We looked for a crystal with an effective electron mass of 2.2 mₑ, within 0.1 mₑ, among 9 crystals that contain scandium. Each candidate was calculated in turn with PBE in CP2K. The calculations started from structures that had already been relaxed with LDA. Previous calculations supplied the band gap of all candidates, which are set out in the following table.

| candidate | band gap (eV) |
|---|---|
| YSc3In2N6 (C2/m) | 0.64 |
| Sc3GaIn2N6 (C2/m) | 0.62 |
| Sc2CdS4 (P1) | 2.18 |
| YSc2In2N5 (R3m) | 0.70 |
| LuScAl2O6 (I-42m) | 3.06 |
| ScInO3 (P6_3/mmc) | 2.57 |
| La2YScO6 (Cm) | 3.53 |
| YScGaN3 (P3m1) | 0.76 |
| La3ScO6 (Cm) | 3.62 |

Previous results had indicated that, among crystals that contain scandium, a larger band gap usually meant a larger effective electron mass, and candidates were chosen with this in view.

A first calculation, for LuScAl2O6, gave an effective electron mass of 1.2 mₑ. As the value was below the target, La3ScO6 was calculated next, having a larger band gap, 3.62 eV. It gave 2.2 mₑ. This result met the target of 2.2 mₑ within the tolerance, so the crystal sought had been identified after two runs.